# Finding the share of Cd replaced by Zn that gives CdAs2 (I4_122) a chosen volume per atom

Using PBEsol in the unnamed plane-wave code, we look for the share of Cd replaced by Zn at which CdAs2 (I4_122) has a volume per atom of 21.7 Å³, give or take 0.2 Å³. Calculations are available only at the following settings: 0, 25, 50, 75 and 100 %.

A first run at 0 % yields 24.6 Å³. With the first result too high and the first setting already at the edge of the range, there is only one direction left to search. Running 50 % next gives 22.6 Å³. Drawing a straight line through the last two results, we expect the target near 73 %. We run the closest available setting, 75 %, and get 21.7 Å³. That is close enough to 21.7 Å³ to fall within the tolerance, and the search stops after three runs.